LDA calculations with the unnamed plane-wave code locate the uniaxial strain along x giving SnO2 (rutile) an energy above the undeformed crystal of 2.7 meV/atom (tolerance 0.4 meV/atom). Calculations are available only at +0.6, +1.2, +1.8, +2.4 and +3 %.

At +2.4 %, the result is 5.1 meV/atom. The current value is too high, and the energy rises as the crystal is deformed further. The search therefore moves to +1.8 %, with 2.9 meV/atom. This is within tolerance of the target, and no further runs are needed.